## Search of films with (10-10) faces for a given surface energy

Target: surface energy of 2.5 J/m², tolerance 0.1 J/m², among 10 films with (10-10) faces. Surface energy is computed per candidate, using PET-MAD-S 1.6 in UPET. Mean nearest-neighbour distance of the candidates, from earlier calculations:

```
candidate       crystal structure    film  mean nearest-neighbour distance (Å)
Pd2As(10-10)                P-62m  17.3 Å                                2.499
HfN(10-10)              NiAs type   8.1 Å                                2.202
GaSe(10-10)             NiAs type  13.3 Å                                2.665
Hg2SeS(10-10)              P6_3mc   3.8 Å                                2.502
InSb(10-10)              wurtzite  12.1 Å                                2.802
ZrSiC2(10-10)              P6_3mc   5.7 Å                                1.895
NbVC2(10-10)                 R-3m   5.3 Å                                1.961
Sc2AlN3(10-10)              P-3m1  10.8 Å                                2.023
Li3N(10-10)                P6/mmm  12.5 Å                                2.007
Al3Cu2(10-10)               P-3m1  14.4 Å                                2.446
```

Among films with (10-10) faces, earlier results link a larger mean nearest-neighbour distance to a lower surface energy in most cases. The search uses this to pick the next candidate.

The first crystal calculated is NbVC2(10-10), with a surface energy of 3.4 J/m².

Result too high. Next candidate HfN(10-10), mean nearest-neighbour distance 2.202 Å, larger than before. Result 2.5 J/m².

This crystal meets the target within tolerance. The search stops here.